Target: a maximum atomic spin moment of 3.07 μB, within 0.08 μB, from a pool of 10 films that contain nickel. Each run covers one candidate, using vdW-DF in SIESTA. The structures had been relaxed beforehand with PBEsol. The table below lists the density of states near the Fermi level for each candidate, as known from earlier calculations.

```
candidate      crystal structure                    film  DOS within 0.2 eV of the Fermi level (states/eV per atom)
CoNi6(100)                  C2/m                   5.0 Å                                                        1.5
Ni2Pd(001)                  C2/c                   6.3 Å                                                        1.8
CoNiRu(010)               P2_1/m                   3.8 Å                                                        1.7
Fe3Ni(111)            Cu3Au type                   8.0 Å                                                        1.1
Fe3Co2Ni(110)             P4/mmm                   8.0 Å                                                        0.7
CoNi2(0001)            CdI2 type                  12.0 Å                                                        1.3
FeNi(110)                 P4/mmm                  10.5 Å                                                        0.9
MnNi3(311)            Cu3Au type                   6.3 Å                                                        1.2
AlFeNi2(110)                   –  8 Å, Fe at the surface                                                        0.9
CoNiB(110)                  Fmmm                   7.1 Å                                                        1.0
```

Guiding the search is a trend seen earlier in films that contain nickel, whose members with a higher density of states near the Fermi level mostly show a smaller maximum atomic spin moment. Starting from MnNi3(311), the calculated maximum atomic spin moment is 3.96 μB. With the result too high, we turn to CoNi6(100), which has a higher density of states near the Fermi level (1.5 states/eV per atom). Result: 1.67 μB. A linear estimate based on the last two results gives a density of states near the Fermi level of about 1.3 states/eV per atom. Of the remaining crystals, CoNi2(0001) is closest at 1.3 states/eV per atom, and its result is 1.69 μB. The search ends without a match. Going by the results so far and the rule that guided the search, the wanted crystal should have a density of states near the Fermi level between 1.2 states/eV per atom and 1.3 states/eV per atom, but none of the untried candidates falls in that range. The closest result came from MnNi3(311), at 3.96 μB.